At which strain along [001] under uniaxial stress does the density of FeCo (Cmmm) come to 8.56 g/cm³, within 0.01 g/cm³? The search answers this with SCAN calculations in VASP. Calculations are available only at -1, -0.5, 0, +0.5 and +1 %.

The search starts at -0.5 %. The result is 8.53 g/cm³.

A result that is too low calls for a change of setting. The change is chosen because stretching a crystal usually lowers its density. -1 % is taken next. It yields 8.56 g/cm³. This value is close enough to the target. The search is complete.